Search over pressure for a target lattice parameter a of Ga8Se5S3 (P3m1)

The aim is a lattice parameter a of 3.672 Å for Ga8Se5S3 (P3m1), within 0.002 Å, and the pressure needed for it is determined by calculation (r2SCAN+D3(BJ), the unnamed code). Only the settings 0, 0.5, 1 and 2 GPa are available for the runs.

A first run was made at 0 GPa, giving 3.690 Å.

The value obtained so far is too high. Since pressure usually shortens the lattice parameters, the next run is made with 0.5 GPa, which gives 3.680 Å.

Drawing a straight line through the last two results gives about 0.90 GPa for the target. At 1 GPa, the nearest setting available, 3.671 Å was found.

The value is accepted, since it falls within the tolerance of the target. The search ends after three runs.